The question is at which pressure the density of LaAs (rock salt) reaches 7.2 g/cm³, within 0.2 g/cm³. I answered it with calculations using PBE in the unnamed code. Settings other than -2, -1, 0, 1.8, 4.2, 9, 18, 30, 45 and 60 GPa could not be run, so only those values are covered.

I began at -1 GPa and got 5.9 g/cm³. The value so far is too low. Since pressure raises the density, the next setting to try is 0 GPa, which gave 6.0 g/cm³. The last two results, joined by a straight line, hit the target at roughly 12.0 GPa. So next is 9 GPa, giving 6.7 g/cm³. From a linear estimate through the last two runs, the target should be near 15.4 GPa. The closest available setting, 18 GPa, gives 7.2 g/cm³. Close enough: the result is within tolerance, and four runs were needed in total.